Setting the band gap of MgZn2Te3 (Cm) by adjustment of strain along [100] under uniaxial stress

For MgZn2Te3 (Cm), the strain along [100] under uniaxial stress is varied until the calculated band gap equals 1.243 eV within 0.005 eV. All runs use PBEsol+D3(BJ) in GPAW 26.7.0. Prior to these calculations, all structures were relaxed with r2SCAN. Calculations are available only at the following settings: 0, +1, +2 and +3 %.

A first calculation at +3 % yields 1.148 eV. With the first run at the limit of the range giving too low a value, the remaining settings all lie on one side of it. Of these, +2 % is taken next. The result is 1.181 eV. A linear estimate from the last two runs places the target near +0.1 %. The run is therefore made at 0 %, the closest available setting, and gives 1.240 eV. This satisfies the tolerance, and the search is concluded.